We seek the share of B replaced by Al at which BP (zinc blende) attains a Poisson's ratio of 0.2643 to within 0.0050, determining it through PET-OMAD-S calculations in UPET 0.3.1. It should be kept in mind that the available settings are limited to 0, 33.3, 66.7 and 100 %.

A calculation at 0 % provides the starting value of 0.1720.

A value that is too low at the very end of the range leaves only the settings on one side to be tried, and the search accordingly moved to 66.7 %, where the result was 0.2612. This value is within the tolerance of the target, so no further runs were needed, and the search was complete after two runs.